At what biaxial strain in the (001) plane does BaZrHfPbO6 (Pmmm) reach a band gap of 3.12 eV, to within 0.02 eV? To find out, we run PBEsol calculations in VASP 6.6.1 at several settings. The settings available for a run are -1.5, 0, +1.5 and +3 %, and nothing in between.

The first run, at 0 %, gives 3.40 eV.

Too high so far. A second run at -1.5 % will show which direction to take, and it gives 3.44 eV.

The step took us in the wrong direction, so the next run is at +1.5 %, on the opposite side. The result is 3.28 eV.

We are getting closer but are not there yet, so we continue to +3 % and obtain 3.13 eV.

This is within the tolerance of the target, so the search stops here.